Search among 11 crystals that contain lithium for a band gap of 3.44 eV, tolerance 0.20 eV. Method: HSEsol in VASP 6.6.1, one candidate per run. Structures were not relaxed in these runs. They had been relaxed earlier with PBEsol. The search starts from the known mean atomic mass of each crystal, listed here.

```json
[
  {"candidate": "Li2Se (antifluorite)", "mean atomic mass (u)": 31.0},
  {"candidate": "Cs2LiVS4 (Fddd)", "mean atomic mass (u)": 56.5},
  {"candidate": "Li7AgO4 (Cm)", "mean atomic mass (u)": 18.4},
  {"candidate": "LiCl (rock salt)", "mean atomic mass (u)": 21.2},
  {"candidate": "Li2Te (antifluorite)", "mean atomic mass (u)": 47.2},
  {"candidate": "K2Li2TeS (Imma)", "mean atomic mass (u)": 42.0},
  {"candidate": "BaLi2MgP2O8 (P-3)", "mean atomic mass (u)": 26.1},
  {"candidate": "LiNiPO4 (Pnma)", "mean atomic mass (u)": 22.9},
  {"candidate": "Li6HS2I (C2)", "mean atomic mass (u)": 23.4},
  {"candidate": "BaLi2MgAsPO8 (P3)", "mean atomic mass (u)": 29.2},
  {"candidate": "LiO (P6_3/mmc)", "mean atomic mass (u)": 11.5}
]
```

Earlier results on crystals that contain lithium are used here. In that group, the band gap is mostly smaller where the mean atomic mass is higher.

Run 1 is LiCl. The band gap comes out at 7.78 eV. Too high, so we look for a higher mean atomic mass. Cs2LiVS4 has 56.5 u. It gives 2.58 eV. By a straight line through the last two results, the target lies near 50.7 u in mean atomic mass. Li2Te is closest at 47.2 u. It gives 3.08 eV. Linear estimate from the last two results: mean atomic mass near 40.5 u. Closest remaining candidate: K2Li2TeS, at 42.0 u. Result: 3.48 eV. The target was 3.44 eV. This crystal meets it, so the search stops.